Calculations with LDA, performed with CP2K, are used to establish at which share of Sc replaced by Al the band gap of YSc4N5 (I4/m) comes to 0.249 eV within 0.090 eV. The geometries had been obtained in advance by relaxation with PBEsol. The settings open to calculation are restricted to 0, 25, 50, 75 and 100 %.

The search is begun at 100 %, where 2.346 eV is obtained. The first run was made at the outermost setting available, and the value it gave lies above the target. Only settings on one side therefore remain, and the next run is made at 50 %, which gives 0.520 eV. The direction of the last step was correct, but its size was too small. At 0 %, further along, 0.000 eV is obtained. A straight line through the last two runs reaches the target at about 24 %. The nearest available setting is 25 %, which gives 0.237 eV. This value lies within the tolerance of the target, so the search is concluded after four runs.